Which of 12 crystals of three elements has a band gap of 1.46 eV, within 0.10 eV? The band gap is calculated with MS0 in VASP 6.6.1, one candidate at a time. All calculations use crystal structures relaxed previously with r2SCAN+D3(BJ). Below, each candidate is listed with its known mean atomic mass.

| candidate | structure | mean atomic mass (u) |
|---|---|---|
| ZrHfS4 | P-3m1 | 66.3 |
| H2Se6C7 | P-1 | 37.3 |
| TiTeSe | P2_1/m | 84.8 |
| ZnGe2H6 | P2_1/c | 24.1 |
| H2C7S6 | P-1 | 18.6 |
| ZnSi2H6 | P2_1/c | 14.2 |
| ZnH6C2 | P2_1/c | 10.6 |
| HfSnS4 | P-3m1 | 70.9 |
| HfPtS4 | P-3m1 | 83.6 |
| HfTeSe | P2_1/m | 128.4 |
| SnTeSe | P2_1/m | 108.4 |
| Te6H2C7 | P-1 | 56.8 |

For crystals of three elements, earlier results link the mean atomic mass to the band gap: where the mean atomic mass is higher, the band gap is mostly smaller. The choice of candidates follows this. The first candidate is ZnH6C2, with a band gap of 4.81 eV. The result exceeds the target. SnTeSe, whose mean atomic mass is higher at 108.4 u, follows and gives 0.00 eV. A straight line through the last two results puts the target at a mean atomic mass of about 78.7 u. HfPtS4 comes nearest among those left, at 83.6 u, and gives 0.93 eV. A linear estimate from the last two results gives a mean atomic mass of about 69.5 u. Of the remaining candidates, HfSnS4 (70.9 u) is closest. It yields 1.44 eV. This crystal meets the target of 1.46 eV, so the search stops here.